# Steering GaInSeS (P3m1) towards a target mean nearest-neighbour distance through the biaxial strain in the (0001) plane

The question is simple: for which biaxial strain in the (0001) plane does the mean nearest-neighbour distance of GaInSeS (P3m1) come to 2.533 Å, within a margin of 0.002 Å? Calculations with MACE-MPA-0+D3(BJ) in MACE supply the answer. The calculations can only be run at a fixed set of settings, however: 0, +1.2, +2.4 and +3.6 %.

A first calculation at 0 % comes out at 2.515 Å. At this point the value is too low. It is well established that stretching a crystal usually moves its atoms apart, so +2.4 % is the sensible next step. It gives 2.538 Å. Because the target falls between the results for 0 % and +2.4 %, the next setting is +1.2 %, which lies between them. It gives 2.526 Å. Neither +1.2 % nor +2.4 % will do, although the target of 2.533 Å sits between their results. These are neighbouring settings, so nothing in between is available. The best that can be offered is +2.4 %, at 2.538 Å, while a linear estimate places the ideal setting near +1.9 %.

The table that follows brings together every run mentioned so far, in the order in which it was made.

```
strain (%)  mean nearest-neighbour distance (Å)
0                                         2.515
2.4                                       2.538
1.2                                       2.526
```